# Adjusting strain along [001] under uniaxial stress to reach a set minimum direct gap for ZrSi3O8 (Fmm2)

The aim is to find the strain along [001] under uniaxial stress at which the minimum direct gap of ZrSi3O8 (Fmm2) comes to 4.941 eV, within 0.005 eV, using PBE calculations in GPAW. Calculations can be carried out only at the following settings: -3, -2, -1 and 0 %.

The first run, at 0 %, gives 4.861 eV. With the first run at the end of the available range and its result too low, all remaining candidates lie on one side. -2 % is tried next and gives 4.940 eV. This meets the target of 4.941 eV within the tolerance, and no further runs are needed after two runs.